For Hf2TiVO8 (Pmm2), which pressure brings the lattice parameter c to 9.8379 Å, within 0.0080 Å? We calculate it with PBEsol, using VASP. The available runs are at 0, 1.5, 3 and 4.5 GPa only.

Run one, at 0 GPa: 9.9429 Å. The current value is too high, and pressure usually shortens the lattice parameters. So the next run uses 1.5 GPa. The result is 9.8931 Å. The linear estimate from the last two runs is about 3.2 GPa. The nearest setting we can use is 3 GPa: 9.8411 Å. That is within the tolerance, so the search stops here.

Laid out in one table, in the order they were done, the runs look like this:

```
pressure (GPa)   c (Å)
0               9.9429
1.5             9.8931
3               9.8411
```